### Screening crystals that contain ruthenium for a chosen elastic constant C12

Which of 12 crystals that contain ruthenium has an elastic constant C12 of 255 GPa, within 4 GPa? The elastic constant C12 is calculated with PBE in the unnamed plane-wave code, one candidate at a time.

Earlier calculations supply the following values of formation energy:

| candidate | structure | formation energy (eV/atom) |
|---|---|---|
| RuSi | P2_13 | -0.6348 |
| CoRuSi4 | P4/mmm | -0.3647 |
| NbRuPb2O6 | P4/mmm | -1.5351 |
| PtRu5 | P-6m2 | 0.0070 |
| SrRuO3 | cubic perovskite | -1.7497 |
| Fe2NiRu | P4/mmm | 0.1388 |
| Ru2W | P-3m1 | 0.2058 |
| Al2CoRu | Heusler | -0.6337 |
| CaRuO3 | cubic perovskite | -1.6658 |
| Al2CoRu | P4/mmm | -0.6121 |
| Ru6WMo | P-6m2 | -0.0619 |
| TaNbRu2 | P4/mmm | -0.2792 |

In earlier results for crystals that contain ruthenium, formation energy and elastic constant C12 mostly rise together, a higher formation energy coming with a higher elastic constant C12. The next candidate is chosen accordingly.

1. The first result, for TaNbRu2, is 139 GPa.
2. The value is too low, so Fe2NiRu is tried next for its higher formation energy of 0.1388 eV/atom. It gives 187 GPa.
3. Too low. Moving to a higher formation energy, the next candidate is Ru2W (0.2058 eV/atom), which yields 254 GPa.

This crystal is the one looked for, found after three runs.